Determination of the thickness of a film with (110) faces at which GaAlSb2 (I-42d) attains a target electron affinity

It was to be determined at which thickness of a film with (110) faces the electron affinity of GaAlSb2 (I-42d) comes to 3.830 eV within 0.010 eV. Calculations were performed with the unnamed plane-wave code at the PBEsol level. Calculations can be performed only at the following settings: 4.3, 8.7, 13 and 17.4 Å.

At 8.7 Å, a value of 4.121 eV was obtained in the first run. With the value above the target and only one run available, a second point was required. At 13 Å, 4.123 eV was obtained. The value moved away from the target with the last step. A run at 4.3 Å, on the opposite side, gave 3.827 eV. The target of 3.830 eV is thus met within the tolerance, and the search is ended after three runs.